The mean nearest-neighbour distance of MnGa2SiO6 (P-6m2) depends on the pressure. Target: 1.8359 Å, tolerance 0.0010 Å. Each run is a PBEsol calculation in VASP 6.6.1. Runs are possible at 0, 3, 6 and 9 GPa only.

First run, at 0 GPa: 1.8448 Å. The value so far is too high. Since pressure usually brings the atoms closer together, the next setting is 3 GPa. It gives 1.8390 Å. By a straight line through the last two results, the target lies at about 4.6 GPa. Closest setting: 6 GPa. It gives 1.8336 Å. The target 1.8359 Å sits between the results for 3 GPa and 6 GPa. These settings are neighbours, and no setting lies between them. Neither result is within the tolerance. Best result: 1.8336 Å, from 6 GPa. Estimated crossing point on a straight line: about 4.7 GPa.